# Protocol: finding a chosen mean nearest-neighbour distance within a set of crystals that contain potassium

Which of 12 crystals that contain potassium has a mean nearest-neighbour distance of 2.8427 Å, within 0.0600 Å? The mean nearest-neighbour distance is calculated for one candidate at a time with PET-OMAD-S in UPET 0.3.1.

For every candidate, the mean atomic mass is known in advance:

\begin{tabular}{lr}
\hline
candidate & mean atomic mass (u) \\
\hline
KCSN (Pbcm) & 24.3 \\
RbKTiCl6 (F-43m) & 42.8 \\
K2O (antifluorite) & 31.4 \\
K8Te3Se (Pm-3m) & 64.5 \\
CsK3Cl4 (Pm-3m) & 49.0 \\
KAgSb2S4 (C2) & 64.8 \\
KI (rock salt) & 83.0 \\
K2Na3Cl5 (I4/mmm) & 32.4 \\
K2PdBr4 (P4/mmm) & 72.0 \\
KGaS2 (I-42d) & 43.2 \\
K2AgBiI6 (Fm-3m) & 115.6 \\
K2SiF6 (Fm-3m) & 24.5 \\
\hline
\end{tabular}

A guide for the search comes from earlier results for crystals that contain potassium. Within this group, a higher mean atomic mass mostly goes with a larger mean nearest-neighbour distance.

Starting with K8Te3Se, the calculated mean nearest-neighbour distance is 3.3926 Å. The value is too high, so the search turns to a lower mean atomic mass: K2Na3Cl5, at 32.4 u, gives 2.8145 Å. With this the search is complete. This crystal meets the target of 2.8427 Å within the tolerance.